The search runs over 9 crystals that contain lead. The target elastic constant C33 is 236.22 GPa, within 6.00 GPa. One candidate at a time gets an LDA calculation in the unnamed plane-wave code.

Earlier calculations already give the formation energy for each candidate. The table shows them.

```json
[
  {"candidate": "NbPbS2 (P6_3/mmc)", "formation energy (eV/atom)": -1.073},
  {"candidate": "Ag2GePbO4 (P-3m1)", "formation energy (eV/atom)": -0.790},
  {"candidate": "SrSn2PbO6 (P4/mmm)", "formation energy (eV/atom)": -2.090},
  {"candidate": "TiRuPb2O6 (P4/mmm)", "formation energy (eV/atom)": -1.949},
  {"candidate": "Si2Pb3C (I-4m2)", "formation energy (eV/atom)": 0.912},
  {"candidate": "MoPb2 (P6_222)", "formation energy (eV/atom)": 0.644},
  {"candidate": "CaSn2PbO6 (P4/mmm)", "formation energy (eV/atom)": -2.027},
  {"candidate": "TaPbS2 (P6_3/mmc)", "formation energy (eV/atom)": -1.041},
  {"candidate": "CaTi2PbO6 (P4/mmm)", "formation energy (eV/atom)": -3.044}
]
```

Earlier results for crystals that contain lead show a trend. Those with a higher formation energy mostly have a lower elastic constant C33. We use this to guide the choice.

The first candidate is TiRuPb2O6. Its elastic constant C33 comes out at 375.89 GPa. The value is above the target. Next comes a crystal with a higher formation energy: MoPb2, at 0.644 eV/atom. Its result is 233.47 GPa. This meets 236.22 GPa within the tolerance. So the search has found its crystal.